## Finding a target minimum direct gap among crystals that contain nitrogen

There are 10 crystals that contain nitrogen to choose from, and the goal is a minimum direct gap of 3.07 eV within 0.10 eV. Candidates are calculated in turn with LDA in SIESTA 5.4.2. The crystal structures were relaxed with rev-vdW-DF2 beforehand, and these calculations use those geometries.

Here is the mean atomic mass for all candidates, which was known beforehand.

| candidate | structure | mean atomic mass (u) |
|---|---|---|
| Sc3AlB2N6 | Amm2 | 22.29 |
| B2SbN3 | C2/m | 30.90 |
| GaB3P2N2 | P3m1 | 24.01 |
| AlGa3B2N6 | Amm2 | 28.48 |
| GaAlN2 | Pmma | 31.18 |
| AlBN2 | C2/m | 16.45 |
| AlBN2 | P-3m1 | 16.45 |
| BN | R3m | 12.41 |
| GaB5P3N3 | P-6m2 | 21.56 |
| BN | P6_3/mmc | 12.41 |

In earlier results for crystals that contain nitrogen, the mean atomic mass and the minimum direct gap mostly move in opposite directions. A higher mean atomic mass therefore points to a smaller minimum direct gap, and that guides the choice. The search begins with GaB5P3N3, which gives 0.61 eV. Since the value falls short, a candidate with a lower mean atomic mass comes next. That is BN (R3m) (12.41 u), which gives 4.51 eV. The last result lies above the target. Going to a higher mean atomic mass, the choice is AlBN2 (C2/m) with 16.45 u, giving 3.14 eV. With this result inside the tolerance, the search is complete after three runs.